Screening of crystals that contain selenium for a given basal-plane lattice thermal conductivity at 300 K

Target: basal-plane lattice thermal conductivity at 300 K of 16.9 W/(m K) (tolerance 0.6 W/(m K)). Candidates: 10 crystals that contain selenium. Method: PBEsol, GPAW, one candidate per run. Table: Debye temperature per candidate, from earlier calculations.

| candidate | structure | elastic Debye temperature (K) |
|---|---|---|
| HgAl2Se4 | I-4 | 218.71 |
| GeSe2 | I-42d | 169.74 |
| RbLiSe | P4/nmm | 221.11 |
| GaCuSe2 | I-42d | 277.12 |
| Be4Te3Se | P-4m2 | 352.01 |
| CsScSe2 | R-3m | 247.98 |
| MgCdSe2 | P-4m2 | 204.25 |
| MgSe | wurtzite | 237.07 |
| Cd2SeS | P-4m2 | 199.30 |
| CsLaSe2 | R-3m | 195.09 |

The choice of the next candidate follows a trend seen in earlier results for crystals that contain selenium: a higher Debye temperature mostly comes with a higher basal-plane lattice thermal conductivity at 300 K.

1. For CsLaSe2, the first candidate, the calculation gives 2.2 W/(m K).
2. Since the value is below the target, CsScSe2 is chosen for its higher Debye temperature (247.98 K). Result: 2.8 W/(m K).
3. Below target. A candidate with a higher Debye temperature is taken: GaCuSe2, Debye temperature = 277.12 K, giving 9.2 W/(m K).
4. This is too low, so a crystal with a higher Debye temperature is next: Be4Te3Se, with 352.01 K. It gives 49.8 W/(m K).

No untried candidate has a Debye temperature in the interval from 277.12 K to 352.01 K, which is where the results so far and the search rule place the wanted crystal. The search therefore ended without finding it. The closest result was 9.2 W/(m K), obtained for GaCuSe2.